### Selecting from films with (110) faces by maximum atomic spin moment

Among 15 films with (110) faces, one with a maximum atomic spin moment of 2.942 μB is sought. The tolerance is 0.100 μB. Candidates are calculated one after another with PBE in FLEUR MaX-R8.1.

The table shows the density of states near the Fermi level for each candidate. These values were obtained in earlier calculations.

```json
[
  {"candidate": "Fe(110)", "crystal structure": "bcc", "film": "6.0 Å", "DOS within 0.2 eV of the Fermi level (states/eV per atom)": 1.1},
  {"candidate": "AlFe2Sn(110)", "crystal structure": "–", "film": "8 Å, Sn at the surface", "DOS within 0.2 eV of the Fermi level (states/eV per atom)": 1.0},
  {"candidate": "Fe3Co(110)", "crystal structure": "Fm-3m", "film": "8.0 Å", "DOS within 0.2 eV of the Fermi level (states/eV per atom)": 0.8},
  {"candidate": "Al3Ni5W2(110)", "crystal structure": "–", "film": "10 Å, W at the surface", "DOS within 0.2 eV of the Fermi level (states/eV per atom)": 0.9},
  {"candidate": "VCo2Sn(110)", "crystal structure": "Heusler", "film": "4.3 Å", "DOS within 0.2 eV of the Fermi level (states/eV per atom)": 1.3},
  {"candidate": "CrAu4(110)", "crystal structure": "I4/m", "film": "13.8 Å", "DOS within 0.2 eV of the Fermi level (states/eV per atom)": 0.5},
  {"candidate": "CoRu2Sn(110)", "crystal structure": "Heusler", "film": "8.8 Å", "DOS within 0.2 eV of the Fermi level (states/eV per atom)": 1.6},
  {"candidate": "Co(110)", "crystal structure": "fcc", "film": "7.5 Å", "DOS within 0.2 eV of the Fermi level (states/eV per atom)": 1.1},
  {"candidate": "NiAu(110)", "crystal structure": "P4/mmm", "film": "10.4 Å", "DOS within 0.2 eV of the Fermi level (states/eV per atom)": 1.4},
  {"candidate": "FeCo(110)", "crystal structure": "–", "film": "10 Å, Fe at the surface", "DOS within 0.2 eV of the Fermi level (states/eV per atom)": 0.7},
  {"candidate": "Mn2NiAu(110)", "crystal structure": "P4/mmm", "film": "6.3 Å", "DOS within 0.2 eV of the Fermi level (states/eV per atom)": 0.6},
  {"candidate": "Ni(110)", "crystal structure": "fcc", "film": "11.2 Å", "DOS within 0.2 eV of the Fermi level (states/eV per atom)": 1.8},
  {"candidate": "MnO(110)", "crystal structure": "rock salt", "film": "9.4 Å", "DOS within 0.2 eV of the Fermi level (states/eV per atom)": 0.6},
  {"candidate": "Fe2NiCu(110)", "crystal structure": "P4/mmm", "film": "7.1 Å", "DOS within 0.2 eV of the Fermi level (states/eV per atom)": 0.8},
  {"candidate": "Ga2Fe3Co5(110)", "crystal structure": "–", "film": "10 Å, Ga at the surface", "DOS within 0.2 eV of the Fermi level (states/eV per atom)": 0.5}
]
```

The choice of candidates is guided by earlier results. For films with (110) faces, those with a higher density of states near the Fermi level mostly have a smaller maximum atomic spin moment.

Candidate 1 is Mn2NiAu(110), with a maximum atomic spin moment of 3.827 μB. Too high a value calls for a higher density of states near the Fermi level. The next candidate is Al3Ni5W2(110), at 0.9 states/eV per atom. The result is 0.267 μB. A linear estimate gives about 0.7 states/eV per atom for the density of states near the Fermi level. Among the remaining crystals, FeCo(110) at 0.7 states/eV per atom is nearest. It gives 2.887 μB. The target of 2.942 μB is reached within the tolerance. This crystal is the answer, found after three runs.